Here the target is a band gap of 2.79 eV for B4PN3 (R-3m), within 0.01 eV, and the quantity we vary is the shear strain between [1-100] and [11-20]. Calculations are done with r2SCAN+D3(BJ) in VASP. Keep in mind that calculations are available only at 0, +1.5, +3 and +4.5 %, so the answer has to be one of these settings.

At 0 %, the first calculation yields 2.93 eV.

Result of the first run, at an extreme setting: too high. Settings on one side are therefore excluded, and +1.5 % is run next. It gives 2.88 eV.

Drawing a straight line through the last two results, we expect the target at about +4.2 %. The nearest setting we can use is +4.5 %, and it gives 2.78 eV.

The run at +4.5 % gives 2.78 eV and meets the target of 2.79 eV, after three runs.